Finding a crystal of chosen minimum direct gap among crystals that contain zinc

One candidate at a time, the minimum direct gap of 10 crystals that contain zinc is calculated with LDA in CP2K until one comes to 0.43 eV within 0.10 eV. Each structure had first been relaxed with PBEsol. The candidates are listed below with their mean atomic mass, which is already known.

| candidate | structure | mean atomic mass (u) |
|---|---|---|
| MgZn3O4 | R3m | 35.6 |
| Mg4ZnCdO6 | P-3m1 | 30.9 |
| ZnCoSiO4 | Imma | 30.9 |
| ZrTiZn2O6 | R3 | 36.6 |
| Mg4ZnO5 | C2/m | 24.3 |
| ZnHgPb2S4 | Cm | 101.1 |
| ZnIn2O4 | spinel | 51.3 |
| Mg3Zn5O8 | Cm | 33.0 |
| MgSc4ZnSe8 | F-43m | 64.4 |
| Zn3Hg2S5 | R3m | 75.8 |

The choice is guided by earlier results for crystals that contain zinc: where the mean atomic mass is higher, the minimum direct gap is mostly smaller.

First comes ZnIn2O4. Its minimum direct gap is 1.18 eV. Too high, so the search moves to a higher mean atomic mass and takes MgSc4ZnSe8, with 64.4 u. The result is 0.33 eV. Close enough to 0.43 eV, so this crystal is the one looked for.